Using PBE0 in VASP 6.6.1, we calculate the band gap of 10 crystals that contain indium one after another until one reaches 3.5 eV within 0.1 eV. For each candidate, the volume per atom is known from earlier calculations and appears in the table below.

```
candidate,structure,volume per atom (Å³)
InAs,wurtzite,28.3
AlIn2Si3C3N3,P31m,11.7
GaInCu2Se4,I-4,23.4
Al2InSi3C3N3,P31m,11.0
ScInN2,P-4m2,14.9
InN,wurtzite,15.5
InSiCN,P3m1,12.5
Mg2InCuS4,I-42m,22.1
InN,zinc blende,15.5
In4GeSb2Se,I-42m,32.2
```

In earlier results for crystals that contain indium, the band gap is mostly smaller where the volume per atom is larger. This guides which candidate we examine next. We start with Al2InSi3C3N3, whose band gap comes out at 4.8 eV. Since the result is too high, the next candidate has a larger volume per atom. For InN (wurtzite) (15.5 Å³), we obtain 1.4 eV. The straight line through the last two results meets the target at a volume per atom of about 12.7 Å³, so InSiCN, with 12.5 Å³, comes next. It gives 3.4 eV. With this result, the search finds the crystal that matches the target of 3.5 eV.